Finding the biaxial strain in the (0001) plane that gives TiSe2 (CdI2 type) a chosen in-plane stress

At which biaxial strain in the (0001) plane does the in-plane stress of TiSe2 (CdI2 type) reach 1.12 GPa, within 0.30 GPa? Calculations with rev-vdW-DF2 in VASP answer this. Calculations are available only at the following settings: -2, -1, +1 and +2 %.

The search begins at +2 %, where the result is 2.58 GPa. The value so far is too high. Since more stretching needs more tensile stress, the next setting should lie on the side this indicates, so we try +1 %. It gives 1.33 GPa. That is close enough to 1.12 GPa, and the search stops after two runs.